### Finding the share of V replaced by Ti that gives VWN2 (Imm2) a chosen lattice parameter a

For VWN2 (Imm2), the question is which share of V replaced by Ti gives a lattice parameter a of 2.841 Å within 0.001 Å. It is answered with r2SCAN calculations, run in VASP. Runs are possible at 0, 33.3, 66.7 and 100 %, and not at any setting in between.

Starting at 33.3 %, the calculation gives 2.833 Å. The value is below the target, and a single run does not show which way to go. A second run at 100 % gives 2.848 Å. Drawing a straight line through the two latest points puts the target at roughly 69 %. At 66.7 %, the nearest available setting, the result is 2.841 Å. This is close enough to the target to fall within the tolerance, and the search finishes with three runs.